# K2Zn2CO (P-6m2): choice of biaxial strain in the (0001) plane for a target density

The target is a density of 3.37 g/cm³ for K2Zn2CO (P-6m2), with a tolerance of 0.01 g/cm³. The setting varied is biaxial strain in the (0001) plane. Each run is a PBE calculation in VASP. Only -1, 0, +1 and +2 % can be used as settings.

At 0 %, the first result is 3.39 g/cm³.

So far the result is too high. Since stretching a crystal usually lowers its density, the search moves to +2 %. The value there is 3.30 g/cm³.

The target is bracketed by 0 % and +2 %. A run at +1 %, inside that range, gives 3.34 g/cm³.

The results for 0 % and +1 % lie on either side of 3.37 g/cm³. These two settings are neighbours, so nothing lies between them. Neither is close enough. 0 % comes closest, with 3.39 g/cm³. Interpolating in a straight line gives about +0.4 %.